## Pressure needed for the target volume per atom of Al2Ga6TeSe7 (P3m1)

Using PET-OMat-S+D3(BJ) in UPET, we search for the pressure at which the volume per atom of Al2Ga6TeSe7 (P3m1) equals 21.41 Å³ within 0.20 Å³. At present, runs can be done only at 0, 2, 4 and 8 GPa.

The first result, at 0 GPa, is 25.14 Å³. It is known that pressure lowers the volume per atom. With the value too high, the next setting is 2 GPa, and it gives 23.75 Å³.

By a straight line through the last two points, the target lies near 5.4 GPa. At 4 GPa, the closest available, the result is 22.82 Å³. A straight line through the last two results meets the target at about 7.0 GPa, so we run at the nearest available setting, 8 GPa, and get 21.46 Å³. This is within tolerance of the target, so the search ends.